### Finding the biaxial strain in the (001) plane that gives MgZnSnO4 (Imma) the wanted mean nearest-neighbour distance

Using SevenNet-0 in SevenNet, I search for the biaxial strain in the (001) plane at which the mean nearest-neighbour distance of MgZnSnO4 (Imma) equals 2.0499 Å, within 0.0010 Å. For this question, I am limited to 0, +1, +2 and +3 %.

At 0 % the calculation gives 2.0469 Å.

My result is too low at this point. Since stretching a crystal usually moves its atoms apart, the next setting should be +1 %. It gives 2.0526 Å. I have to stop here without a setting that works. The target, 2.0499 Å, falls between the results for 0 % and +1 %, and these are adjacent settings. The nearer result belongs to +1 % (2.0526 Å). Linear interpolation gives about +0.5 % for the target.